## Finding a crystal with a chosen elastic constant C44 among crystals of space group I-42d

To find which of 8 crystals of space group I-42d has an elastic constant C44 of 87.92 GPa within 3.00 GPa, I calculated the elastic constant C44 for one candidate at a time with PET-OMAD-S+D3(BJ) in UPET.

Here are the formation energies of the candidates, taken from calculations done before:

\begin{tabular}{lr}
\hline
candidate & formation energy (eV/atom) \\
\hline
Zr2SiN4 & -1.5127 \\
Be2SeS & -0.9721 \\
Hf2SiN4 & -1.5899 \\
MgSnN2 & -0.5374 \\
MgGeN2 & -0.7718 \\
InCuTe2 & -0.1158 \\
GaAlSb2 & -0.0456 \\
ZnGeSb2 & 0.0883 \\
\hline
\end{tabular}

For crystals of space group I-42d, previous results suggest that the formation energy and the elastic constant C44 tend to move in opposite directions. So a candidate with a higher formation energy is likely to have a lower elastic constant C44.

The first candidate is ZnGeSb2, and its elastic constant C44 comes out at 33.32 GPa. That is too low, so the next candidate should have a lower formation energy: MgGeN2, with −0.7718 eV/atom. It gives 133.80 GPa. The linear estimate through the last two runs is a formation energy near −0.3791 eV/atom. The best match left is MgSnN2, with −0.5374 eV/atom, giving 89.89 GPa. With 89.89 GPa, MgSnN2 is close enough to 87.92 GPa. The search needed three runs.